Using GPAW with r2SCAN, 12 films with (100) faces are screened one at a time for an ionisation energy of 5.565 eV, within 0.080 eV. Known values of the band gap, from earlier calculations, are as follows.

| candidate | crystal structure | film | band gap (eV) |
|---|---|---|---|
| CdHgS2(100) | Pmn2_1 | 4.2 Å | 2.200 |
| Na3BiO4(100) | I-42m | 10.5 Å | 1.348 |
| TiGeO4(100) | P-42_1m | 4.6 Å | 3.561 |
| PbHBrO(100) | Pnma | 7.3 Å | 3.308 |
| BaCdSbF(100) | P4/nmm | 4.6 Å | 0.965 |
| Al2Ga3Sb5(100) | Imm2 | 8.7 Å | 0.965 |
| Al2InSb3(100) | I-4m2 | 8.9 Å | 0.998 |
| BaZrS3(100) | Pnma | 14.2 Å | 1.521 |
| SnSiO4(100) | Pmn2_1 | 8.9 Å | 1.060 |
| Al2B3As5(100) | C2 | 4.1 Å | 0.476 |
| Cd2TeSe(100) | Pmn2_1 | 4.4 Å | 2.589 |
| AlInP2(100) | P-4m2 | 10.0 Å | 1.241 |

Within films with (100) faces, the band gap and the ionisation energy have tended to rise together: those with a larger band gap mostly have a higher ionisation energy. This informs the choice.

The first candidate is Al2InSb3(100), and its ionisation energy comes out as 4.981 eV. Since the result falls short, Na3BiO4(100) is chosen for its larger band gap of 1.348 eV. Result: 6.117 eV. A straight line through the last two results puts the target at a band gap of about 1.178 eV. Of the remaining candidates, AlInP2(100) comes nearest (1.241 eV), and it gives 5.541 eV. The crystal meets the requirement, so no further candidates are checked. Total: three runs.